At what biaxial strain in the (001) plane does the volume per atom of Ba2TiMoO6 (P4/mmm) come to 12.52 Å³, within 0.01 Å³? This is answered by calculations with PET-OMAD-S, carried out in UPET. The settings covered by the runs are -1.5, -1, -0.5 and 0 %. No other settings can be checked with this data.

The search starts at −0.5 %, where the result is 12.68 Å³. So far the value is too high. It is known that stretching a crystal usually gives it more volume. This points to −1 % as the next setting, and the run there gives 12.59 Å³.

Drawing a straight line through the last two results puts the target near −1.39 %. The closest setting that can be used is −1.5 %, and it gives 12.52 Å³. Since this falls within the tolerance, the search is complete.